The aim was to find the biaxial strain in the (001) plane at which the in-plane stress of Al2CuRh (P4mm) reached 4.0 GPa, within 0.4 GPa. This was determined by calculations with PBE in SIESTA. The calculations were restricted to -2, -1, +1 and +2 %, and no other settings were available.

At -2 %, the initial calculation yielded -4.3 GPa. The current value was too low, and because more stretching needs more tensile stress, the search turned to the side this implied. At -1 % the result was -2.2 GPa. A linear estimate put the target at approximately +2.0 %. The closest setting that could be used was +2 %, where the result was 4.1 GPa. The value was within the tolerance, so the search concluded after three runs.